### Screening crystals that contain lithium for a target mean nearest-neighbour distance

Which of 12 crystals that contain lithium reaches a mean nearest-neighbour distance of 2.4202 Å, within 0.0500 Å? To answer this, I computed the mean nearest-neighbour distance of one candidate at a time with MACE-MPA-0 in MACE 0.3.16. The following table lists the mean atomic mass, already known for every candidate.

```json
[
  {"candidate": "LiGa2Pd", "structure": "Heusler", "mean atomic mass (u)": 63.2},
  {"candidate": "Li3PS4", "structure": "I-42m", "mean atomic mass (u)": 22.5},
  {"candidate": "BaLiLaHf3O9", "structure": "P3m1", "mean atomic mass (u)": 64.2},
  {"candidate": "LiInPb2O6", "structure": "Pmm2", "mean atomic mass (u)": 63.2},
  {"candidate": "Li3Al2", "structure": "R-3m", "mean atomic mass (u)": 15.0},
  {"candidate": "LiMgPt4", "structure": "P-6", "mean atomic mass (u)": 135.3},
  {"candidate": "LiBiO3", "structure": "C2/m", "mean atomic mass (u)": 52.8},
  {"candidate": "LiTa2HO6", "structure": "R3", "mean atomic mass (u)": 46.6},
  {"candidate": "LiMnF3", "structure": "R-3c", "mean atomic mass (u)": 23.8},
  {"candidate": "NaLiCO3", "structure": "C2/m", "mean atomic mass (u)": 15.0},
  {"candidate": "LiAgCO3", "structure": "Pm", "mean atomic mass (u)": 29.1},
  {"candidate": "LiFeAgTe2", "structure": "C2/m", "mean atomic mass (u)": 85.2}
]
```

Among crystals that contain lithium, a higher mean atomic mass has in earlier calculations mostly gone together with a larger mean nearest-neighbour distance, and I relied on this to choose the next candidate. The search opened with LiBiO3, which yielded 2.1048 Å. That is too low. Moving to a higher mean atomic mass, I calculated LiFeAgTe2, whose mean atomic mass is 85.2 u, and found 2.7468 Å. Drawing a straight line through the two most recent points, I expect the target at a mean atomic mass of roughly 68.7 u. I therefore calculated BaLiLaHf3O9, whose mean atomic mass of 64.2 u is the closest left, and obtained 2.1411 Å. The search did not yield a crystal with the target value of 2.4202 Å. From the trend in my results and the rule I followed, the mean atomic mass of such a crystal should lie between 64.2 u and 85.2 u, but no candidate that I have not yet computed falls there. The closest was BaLiLaHf3O9, with 2.1411 Å.